### Tuning the density of MnCuAs (Pmm2) by varying the biaxial strain in the (001) plane

The task is to find the biaxial strain in the (001) plane at which MnCuAs (Pmm2) has a density of 7.781 g/cm³, within 0.008 g/cm³. For this, calculations are made with PBEsol in VASP 6.6.1. Runs are restricted to a fixed set of settings, namely -0.5, 0, +0.5 and +1 %.

To begin with, a calculation is made at 0 %. It gives 7.838 g/cm³. A value that is too high has been obtained. As stretching a crystal usually lowers its density, the next run is made at +0.5 %. This run yields 7.782 g/cm³. This is within the tolerance, so the search is complete.